This entry records a search for the biaxial strain in the (100) plane at which Ni3PtGe4 (Pm) attains a density of 9.87 g/cm³ to within 0.01 g/cm³, using PBEsol in VASP. Calculations for this entry are available only at 0, +0.75, +1.5 and +2.25 %.

The search begins at +2.25 %, where the result is 9.66 g/cm³.

Given that stretching a crystal usually lowers its density, a result that is too low calls for a move toward +0.75 %. The run there gives 9.79 g/cm³.

A linear estimate from the last two results puts the target near -0.17 %, so the next run is at 0 %, the closest setting available, and gives 9.87 g/cm³.

This meets the target of 9.87 g/cm³ within the tolerance, and the search is complete.